### Which share of N replaced by P brings AlN (rock salt) to the target volume per atom?

Using LAK in VASP, we look for the share of N replaced by P at which AlN (rock salt) has a volume per atom of 16.2 Å³, give or take 0.4 Å³. The workflow supports runs at 0, 25, 50, 75 and 100 % and at no other settings.

The starting point is 75 %, with a result of 14.3 Å³. We are below the target but do not yet know which way to go, so we also run at 50 %. That gives 12.4 Å³.

The linear estimate from the last two runs is about 100 %. The nearest setting we can use is 100 %, and it gives 16.0 Å³. That is inside the tolerance for a target of 16.2 Å³, so we stop after three runs.